At which thickness of a film with (11-20) faces does the mean nearest-neighbour distance of TaNbN2 (P-6m2) come to 2.0215 Å, within 0.0040 Å? We answer this with PBEsol calculations in the unnamed code. Runs are available at 4.4, 5.9, 7.4 and 8.9 Å and at no other setting.

We start at 5.9 Å and obtain 2.0584 Å.
The value lies above the target. With only one run, the direction is unclear, so a second run at 7.4 Å follows and gives 2.0900 Å.
The last step goes the wrong way, so we try 4.4 Å, on the other side. It gives 2.0226 Å.
The result lies within the tolerance, which ends the search after three runs.

All runs described so far appear below, listed in the order of execution.

```
thickness (Å),mean nearest-neighbour distance (Å)
5.9,2.0584
7.4,2.0900
4.4,2.0226
```